Matching a wanted band gap among crystals that contain zinc

Candidate by candidate, PBE+D3 calculations in GPAW 26.7.0 test 11 crystals that contain zinc for a band gap within 0.040 eV of 0.771 eV. All calculations start from crystal structures that PBEsol has already relaxed. The following table gives the known mean atomic mass of each candidate.

| candidate | mean atomic mass (u) |
|---|---|
| ZnCd5BiAsP2 (Amm2) | 97 |
| Zn2Cd2SeS3 (P3m1) | 66 |
| ZnCd5As2P2 (Cmmm) | 84 |
| Zn4Se3O (P-43m) | 64 |
| ZnSe2 (Pa-3) | 74 |
| Zn3BiP (Pmm2) | 87 |
| MgZn2CdO4 (P3m1) | 41 |
| Zn4Be2Te2Se3S (Cm) | 67 |
| CaZn2P2 (P-3m1) | 47 |
| Zn2As2O7 (C2/m) | 36 |
| ZnCu (CsCl type) | 64 |

For crystals that contain zinc, earlier results link the two properties in opposite directions: where the mean atomic mass is higher, the band gap is mostly smaller. That pattern steers the search.

The first candidate is ZnCd5BiAsP2, and its band gap comes out at 0.000 eV.

To raise the value, we try ZnSe2, with a mean atomic mass of 74 u, which is lower. It returns 0.755 eV.

The result meets the target of 0.771 eV, so this crystal is the answer.